Matching a target band gap within a set of crystals of space group P-3m1

Which of 12 crystals of space group P-3m1 has a band gap of 0.973 eV, within 0.100 eV? We calculate the band gap with PBE in CP2K, one candidate at a time. Geometry: relaxed with r2SCAN before the calculations shown here. The mean atomic mass is already known for each candidate. The table lists it.

```
candidate   mean atomic mass (u)
InCu                          89
Ba4Nb2O9                      59
TaNb2N3                       68
CaMg2Sb2                      66
Ca4Nb2O9                      33
Ba2SrTi3O9                    43
CsRbZrF6                      47
InAg                         111
Sr4Nb2O9                      45
Ru3Mo2                        99
MgAl2C2                       20
Hf2VC3                        74
```

In crystals of space group P-3m1, mean atomic mass and band gap mostly move in opposite directions: a higher mean atomic mass goes with a smaller band gap. Earlier results show this, and we use it here. The search begins with MgAl2C2, which gives 1.771 eV. Too high. We move to a higher mean atomic mass and pick Ca4Nb2O9, whose mean atomic mass is 33 u. This gives 3.037 eV. The result for Ca4Nb2O9 moved away from the target. This goes against the rule of thumb. So mean atomic mass is not all that counts. The search goes on. Since the result is too high, we choose a crystal with a higher mean atomic mass. This is Ba4Nb2O9, at 59 u. Its result is 2.991 eV. Above the target. Next candidate: InCu, with a higher mean atomic mass of 89 u. Result: 0.000 eV. A straight line through the last two results reaches the target at a mean atomic mass near 79 u. The closest candidate still left is Hf2VC3 (74 u), which gives 0.000 eV. Since the result is too low, we choose a crystal with a lower mean atomic mass. This is CaMg2Sb2, at 66 u. Its result is 0.909 eV. So this is the crystal we were looking for.